## Thickness of a film with (11-20) faces needed for a chosen mean nearest-neighbour distance in Al2PN (R3m)

At which thickness of a film with (11-20) faces does the mean nearest-neighbour distance of Al2PN (R3m) reach 1.9515 Å, within 0.0030 Å? We answer this with PW91 calculations in SIESTA 5.4.2. We can only run the calculations at 3.4, 5.2, 6.9 and 8.6 Å.

First run: 6.9 Å, giving 1.9938 Å. Above target. With only one run the direction is unclear, so we test 5.2 Å, which gives 1.9934 Å. The value moved toward the target but stopped short. At 3.4 Å, further on, it is 1.9502 Å. That matches 1.9515 Å within the tolerance, and the search is done.

Below is the full list of runs, in the order they were made.

```
thickness (Å)  mean nearest-neighbour distance (Å)
6.9                                         1.9938
5.2                                         1.9934
3.4                                         1.9502
```